### A search among crystals of space group Fm-3m for a given bulk modulus

The aim is to identify, among 8 crystals of space group Fm-3m, one with a bulk modulus of 176.9 GPa within 5.0 GPa. The candidates are calculated one after the other with SevenNet-l3i5+D3(BJ) in SevenNet.

Values of the mean nearest-neighbour distance are available from earlier calculations for all candidates and are summarised in the following table.

| candidate | mean nearest-neighbour distance (Å) |
|---|---|
| Li6CdBr8 | 2.73 |
| HfTiPb2O6 | 2.16 |
| Ba2SnPbO6 | 2.27 |
| Ba2TiPbO6 | 2.19 |
| Ba2HfTiSe6 | 2.74 |
| SrHf2PbO6 | 2.23 |
| Ba2TaGaO6 | 2.18 |
| Na6AgAuO2 | 2.48 |

Earlier results for crystals of space group Fm-3m show that those with a larger mean nearest-neighbour distance mostly have a lower bulk modulus. This is used to guide the choice of candidates.

The calculation is first performed for Ba2TaGaO6, yielding a bulk modulus of 157.0 GPa. A crystal with a smaller mean nearest-neighbour distance is needed because the last value is too low. The choice falls on HfTiPb2O6 (mean nearest-neighbour distance 2.16 Å), which gives 174.9 GPa. With this, the crystal that was sought has been found.